From a set of 11 films with (100) faces, a crystal with an ionisation energy of 2.386 eV is sought, with a tolerance of 0.100 eV. The ionisation energy is computed for one candidate at a time using PBEsol in VASP. Prior to these calculations, all structures were relaxed with PBE. Values of the band gap from earlier calculations are available for each candidate and are shown in the table below.

| candidate | crystal structure | film | band gap (eV) |
|---|---|---|---|
| HfO2(100) | P4_2/mnm | 9.7 Å | 4.0 |
| RbCuTe(100) | P4/nmm | 4.7 Å | 0.5 |
| BaSn2PbO6(100) | I-42m | 8.8 Å | 1.0 |
| Cd3Te2S(100) | I-4m2 | 4.5 Å | 1.6 |
| ZrGeO4(100) | Cmmm | 6.6 Å | 1.6 |
| ScInO3(100) | C2/m | 5.8 Å | 2.6 |
| LaAl2BiO6(100) | I-42m | 10.7 Å | 2.5 |
| KClO3(100) | Pnma | 6.9 Å | 5.7 |
| LiSiNO(100) | Pca2_1 | 10.5 Å | 3.5 |
| TiO2(100) | I4_1/amd | 3.8 Å | 2.6 |
| SiO2(100) | Pna2_1 | 5.1 Å | 5.6 |

Among films with (100) faces, a larger band gap has mostly been found together with a higher ionisation energy in earlier results, and the search is directed accordingly. The first candidate is LaAl2BiO6(100), whose ionisation energy comes out as 6.161 eV. Being above the target, this result points to a crystal with a smaller band gap. RbCuTe(100), whose band gap is 0.5 eV, gives 2.418 eV. With this result the search is complete after two runs. The crystal matches 2.386 eV within the tolerance.